### Looking through crystals that contain boron for a suitable formation energy

There are 11 crystals that contain boron to choose from, and the one wanted has a formation energy of −0.522 eV/atom, to within 0.030 eV/atom. Its formation energy is found by calculations with PBEsol in VASP, done for one candidate after another. From previous calculations, the volume per atom is known for all of the candidates. These values are collected in the table.

| candidate | volume per atom (Å³) |
|---|---|
| Al3BSbAs3 (Ima2) | 21.79 |
| B5P3N2 (Imm2) | 9.10 |
| ZnPd6BBi (P-6) | 14.66 |
| GaIn2BP4 (Pm) | 19.98 |
| YScBN3 (I4mm) | 11.69 |
| YB2C2 (P4/mbm) | 9.97 |
| V10SiPbB4 (I422) | 11.67 |
| In2B2Bi3P (Pmm2) | 25.71 |
| Fe3CoNi4B4 (Amm2) | 8.53 |
| Pt3B (Pnma) | 12.98 |
| Sc2B3N5 (R3m) | 8.79 |

Among crystals that contain boron, a larger volume per atom has mostly been found together with a higher formation energy in earlier results, so this helped decide which candidate to try next.

V10SiPbB4 is calculated first, with a result of −0.482 eV/atom.

Since the result is above the target, a crystal with a smaller volume per atom is chosen next. This is YB2C2, whose volume per atom is 9.97 Å³, and it gives −0.502 eV/atom.

This matches the target of −0.522 eV/atom within the tolerance, so the search among the crystals ends here.